# Comparing crystals of three elements against a target estimated Vickers hardness

Among 10 crystals of three elements, we look for one with an estimated Vickers hardness of 17 GPa, within 1 GPa, calculating each candidate separately with PBEsol in Quantum ESPRESSO.

For each candidate, the volume per atom is already available from earlier calculations.

```
candidate	structure	volume per atom (Å³)
BAsC2	Pmm2	9.18
GaAlN2	I-42d	10.93
GaInN2	R3m	13.42
Al4AsP3	Amm2	21.02
Al3P2N	Imm2	16.44
GaBN2	P-4m2	8.37
AlIn2N3	P3m1	13.72
Al4As3N	P-43m	18.87
InSiP	R3m	23.45
In3BSb4	P-43m	29.64
```

Among crystals of three elements, a larger volume per atom mostly goes with a lower estimated Vickers hardness, according to earlier results. The search uses this to choose the next candidate.

For AlIn2N3, the first candidate, the calculated estimated Vickers hardness is 10 GPa.

The result lies below the target. The next candidate therefore has a smaller volume per atom: GaBN2, at 8.37 Å³, which gives 27 GPa.

A linear estimate based on the last two results points to a volume per atom of about 11.52 Å³, and GaAlN2, the nearest remaining candidate at 10.93 Å³, yields 17 GPa.

This crystal is the one that was looked for, and the search ends here.